At which pressure does the net spin moment per atom of MnCoSb2As2 (Pm) reach 0.103 μB, within 0.005 μB? This is answered with PBEsol calculations in Quantum ESPRESSO. Geometry relaxation was done separately, with PBE. Runs are available only at 0, 4, 8, 12 and 16 GPa.

At 8 GPa the result is 0.117 μB. The value is too high, and one run does not show the direction. A second run at 0 GPa gives 0.335 μB. Moving the other way, to 16 GPa, gives 0.091 μB. Between 8 GPa and 16 GPa lies the target. At 12 GPa the value is 0.104 μB. The target is 0.103 μB, and this result is within tolerance. The search ends after four runs.